The goal is a minimum direct gap of 3.293 eV for HgH4C3NCl2 (P-1), within 0.006 eV. We vary the biaxial strain in the (001) plane and calculate each setting with MS-B86bl in VASP 6.6.1. A relaxation with HSE06+D3 provides the crystal structures for these calculations. We pick the answer from 0, +1, +2 and +3 %, because those are the only settings we can run.

We start at 0 % and get 3.209 eV. We begin at the edge of the range and get a value that is too low. This leaves one direction open, so we continue with +2 % and obtain 3.296 eV. With this result inside the tolerance, the search is complete. Exactly 3.293 eV would come at about +1.93 %, by interpolation between the runs.